## Nb3W3C5 (Cm): solving for the biaxial strain in the (001) plane that yields a given strain normal to the plane

Goal of this workflow: a strain normal to the plane of -1.9 % (within 0.2 %) for Nb3W3C5 (Cm), reached by adjusting the biaxial strain in the (001) plane. Each run is a SevenNet-l3i5 calculation in SevenNet 0.13.0. The settings available for a run are -1.6, -0.8, +0.8 and +1.6 %, and nothing in between.

The first run, at -0.8 %, gives 1.0 %.
The current result is too high. It is known that a crystal that is stretched in a plane usually gets thinner across it, so the search continues with +1.6 %. This gives -1.9 %.
This meets the target within the tolerance. The search took two runs in total.